We look for the share of Al replaced by In that gives AlBN2 (P3m1) a density of 3.8 g/cm³, within 0.2 g/cm³, using LDA calculations in GPAW. The available runs cover 0, 33.3, 66.7 and 100 % and nothing in between.

A first run at 0 % returns 3.4 g/cm³.

The search began at one boundary of the settings, where the value proved too low. Moving to the only side left, it tries 33.3 % and finds 4.6 g/cm³.

The search ends without a match. The target, 3.8 g/cm³, falls between the results for 0 % and 33.3 %, two adjacent settings, yet both miss it by more than the tolerance. The nearest result is 3.4 g/cm³, from 0 %. Drawing a straight line between the two results puts the target at roughly 11 %.